Suppose we need AgW (CsCl type) with a volume per atom of 16.48 Å³, within 0.02 Å³. Which pressure achieves this? Calculations with EAM in LAMMPS will tell. Calculations are available only at the following settings: 0, 2, 4 and 8 GPa.

The first run, at 4 GPa, gives 16.26 Å³. Recall that pressure lowers the volume per atom. The value so far being too low, the next run takes 2 GPa, and the result is 16.37 Å³. A straight line through the last two runs reaches the target at about 0.0 GPa. The nearest available setting is 0 GPa, which gives 16.48 Å³. With this result inside the tolerance, the search ends after three runs.